# Dependence of the density of FeNi2Pt3 (P2/m) on biaxial strain in the (001) plane

A target density of 16.45 g/cm³ for FeNi2Pt3 (P2/m), within 0.02 g/cm³, is approached by varying the biaxial strain in the (001) plane, with each run computed using EAM in LAMMPS 22 Jul 2025. No settings other than -1.6, -0.8, 0, +0.8 and +1.6 % were available for the calculations.

The search is started at 0 %, where 16.57 g/cm³ is obtained. +0.8 % was tried next, because the value so far was too high and stretching a crystal usually lowers its density. It gave 16.44 g/cm³. This result is within the tolerance, so the search was concluded. The setting corresponding to exactly 16.45 g/cm³ is estimated by interpolation at roughly +0.738 %.